Finding the share of Zn replaced by Cd that gives Zn2BeTe3 (Imm2) a chosen mean nearest-neighbour distance

The aim is a mean nearest-neighbour distance of 2.4951 Å for Zn2BeTe3 (Imm2), within 0.0030 Å, and the setting to vary is the share of Zn replaced by Cd. Each run is a PBEsol calculation in the unnamed plane-wave code. For this question I work with the settings 0, 25, 50, 75 and 100 % only, because those are the ones at which a run can be done.

The first run, at 25 %, gives 2.5099 Å. That is too high, and a single run does not tell me which way to go, so I try 0 % next. This gives 2.4958 Å. This is near enough to 2.4951 Å, and the search is finished.